We calculate the Fermi velocity of 11 crystals of space group R-3m one by one with r2SCAN in the unnamed plane-wave code until one reaches 5.451 ×10⁵ m/s within 0.200 ×10⁵ m/s. A relaxation with PBEsol provides the crystal structures used here. The mean atomic mass of each candidate is already known and appears in the following table.

```
candidate  mean atomic mass (u)
YNbC2                        51
CoAg                         83
AgMo                        102
NbVC2                        42
MgCrO2                       27
MgFeO2                       28
Zr2CN                        52
TaSiB2                       58
Hf2CN                        96
Ti2CN                        30
TaCrN2                       65
```

Earlier results establish a rule that holds for crystals of space group R-3m: the mean atomic mass and the Fermi velocity mostly rise together. This rule steers the search.

We begin with Hf2CN, which gives 9.508 ×10⁵ m/s.

The result is too high. A lower mean atomic mass points to YNbC2, with 51 u, and the calculation gives 5.493 ×10⁵ m/s.

The value lies within the tolerance, so this is the crystal in question and no further candidates need checking.